# Matching a required volume per atom within a set of crystals of four elements

Aim: among 16 crystals of four elements, find one with a volume per atom of 11.02 Å³ (tolerance 0.30 Å³). Each candidate is calculated in turn with PBE+U, using VASP.

Each candidate's mean atomic mass, known beforehand, is listed below.

| candidate | mean atomic mass (u) |
|---|---|
| Li5CrSi2O8 (C2) | 16.93 |
| Li4Mn3Cu2F18 (C2) | 24.50 |
| LiMnGe2O6 (C222) | 30.31 |
| Cr8Fe3CoO16 (P-4m2) | 32.09 |
| Mg2CrPO6 (Cmcm) | 22.76 |
| BaTmCo4O7 (Cc) | 50.31 |
| LiGa3Fe2O8 (Pmna) | 32.56 |
| KMn4SbO7 (Cmc2_1) | 37.89 |
| EuGa2B2O7 (Cmcm) | 35.42 |
| CsRbCoF4 (Pnma) | 50.47 |
| Fe2HgAs4O14 (P-1) | 39.81 |
| Sr3VSn2O9 (C2/c) | 46.35 |
| Eu3Pd7BC (P6_3/mmc) | 101.97 |
| SmV2BiO6 (P1) | 55.72 |
| Cs2Mn3PbF12 (R-3m) | 48.10 |
| V2CuAs2O10 (P2_1/c) | 31.68 |

Earlier results for crystals of four elements show that those with a higher mean atomic mass mostly have a larger volume per atom. Used this to choose the next candidate. Run 1: Li4Mn3Cu2F18, with a volume per atom of 11.70 Å³. That is above the target. Moved to a lower mean atomic mass with Mg2CrPO6, at 22.76 u. Result: 12.58 Å³. Against the rule of thumb, Mg2CrPO6 ends up further from the target. Evidently the mean atomic mass alone does not decide it. Continuing the search. Going to a lower mean atomic mass because the value is too high: Li5CrSi2O8, mean atomic mass 16.93 u, result 10.89 Å³. This is the crystal sought (target 11.02 Å³). Search stopped after three runs.